This search seeks the pressure for which AlIn3AsP3 (Amm2) has a lattice parameter c of 7.8362 Å, with a tolerance of 0.0070 Å. Each run is a PBE calculation performed in SIESTA. Calculations are available only at the following settings: 0, 1, 2 and 3 GPa.

The search begins at 0 GPa, where the result is 7.8548 Å. So far the value is too high. It is known that pressure usually shortens the lattice parameters. The search therefore moves to 1 GPa, and the result is 7.8205 Å. The adjacent settings 0 GPa and 1 GPa enclose the target of 7.8362 Å between their results, and no further setting lies between them. Neither result is within the tolerance. The closest result is that of 1 GPa, 7.8205 Å, and a straight line between the two reaches the target near 0.5 GPa.